Runs with PET-OMat-S in UPET were used to locate the biaxial strain in the (0001) plane at which the mean nearest-neighbour distance of Co2Cu2Ag (R-3m) equals 2.5210 Å to within 0.0008 Å. Only -1.2, 0, +1.2 and +2.4 % are available as settings for the runs.

A first calculation at 0 % returns 2.5111 Å. So far the value is too low. The next setting follows from the fact that stretching a crystal usually moves its atoms apart, which points to +2.4 %. Its result is 2.5213 Å. The value is acceptably close to 2.5210 Å, so no further runs are needed.